Among 13 crystals that contain sodium, a crystal with a volume per atom of 14.2 Å³, within 0.5 Å³, is sought. Each volume per atom comes from a PBEsol calculation in Quantum ESPRESSO 7.5, done one candidate after another.

Known values of mean atomic mass for all candidates are as follows.

```
candidate          structure  mean atomic mass (u)
Na2LiF3                 Immm                 18.32
Na8TiSiO8                 P1                 21.55
NaLaPb2O6             P4/mmm                 67.23
NaLi2F3               P2_1/m                 15.64
NaNbSe2             P6_3/mmc                 68.46
NaTi2O4               spinel                 26.10
Na4ClF3                Pm-3m                 23.05
NaZr2CoF11              C2/m                 31.56
Na3As               P6_3/mmc                 35.97
Cs2NaYCl6              Fm-3m                 59.04
BaNaF3      cubic perovskite                 43.46
NaAuH2S2                  Pm                 47.68
NaGaSe2               I4/mcm                 62.66
```

For crystals that contain sodium, earlier results indicate that the volume per atom is mostly larger where the mean atomic mass is higher, which informs the choice of candidate.

1. The first candidate is NaGaSe2, with a volume per atom of 22.4 Å³.
2. Since the result is too high, NaZr2CoF11 is chosen for its lower mean atomic mass (31.56 u). It gives 14.1 Å³.

The search is complete, since this crystal's result is within the tolerance.